Finding the biaxial strain in the (001) plane at which FeNi3 (I4/mmm) has a desired density

Using VASP 6.6.1 with PBEsol, we searched for the biaxial strain in the (001) plane that brought the density of FeNi3 (I4/mmm) to 9.31 g/cm³, within a tolerance of 0.02 g/cm³. Only the settings -2.4, -1.2, 0, +1.2 and +2.4 % were available for the calculations.

A first calculation was performed at 0 % and yielded 9.10 g/cm³. Because stretching a crystal usually lowers its density and the last result was too low, the search proceeded to −2.4 %. This run gave 9.30 g/cm³. This value fell within the tolerance, so the search was concluded after two runs.